For ThB12 (Fm-3m), we vary the biaxial strain in the (111) plane until the density matches 5.590 g/cm³ within 0.020 g/cm³. All runs use r2SCAN in the unnamed code. The available settings are limited to -1.2, 0, +1.2 and +2.4 %.

We start at 0 % and obtain 5.477 g/cm³. So far the result is too low. From physics, stretching a crystal usually lowers its density. This points to -1.2 %, and the run gives 5.595 g/cm³. This satisfies the tolerance, and the search concludes.